To identify which of 12 crystals that contain manganese reaches a Young's modulus of 153.3 GPa within 5.0 GPa, the Young's modulus is calculated candidate by candidate with MACE-MPA-0+D3(BJ) as implemented in MACE 0.3.16.

The volume per atom of each candidate, known from earlier calculations, is listed in the following table.

```
candidate    structure  volume per atom (Å³)
BaMgMnO3          Imm2                  14.1
TiMnIrGe         F-43m                  13.4
Rb2MnF6          Fm-3m                  17.8
MnZnPCl            R3m                  22.0
CsRbMnHgF6    P4_2/mmc                  17.8
MnCdSe2             Cm                  26.9
La2MnCdO6          R-3                  13.1
MnBi2Te2Se2        R3m                  28.2
MnBi2Te2Se2       R-3m                  27.9
MnPbI2Cl2         P2/m                  32.3
SrMnSeO6          P312                  12.8
MnGa2O4         spinel                  11.1
```

The choice of candidates was guided by earlier results for crystals that contain manganese, according to which those with a larger volume per atom mostly show a lower Young's modulus.

1. The search is begun with MnCdSe2, giving 29.4 GPa.
2. The result lies below the target. Accordingly, SrMnSeO6, whose volume per atom of 12.8 Å³ is smaller, is calculated next and gives 126.4 GPa.
3. This result is too low, so a crystal with a smaller volume per atom is taken next: MnGa2O4, with a volume per atom of 11.1 Å³. It gives 151.9 GPa.

This crystal meets the target within the tolerance and is thus the one being looked for.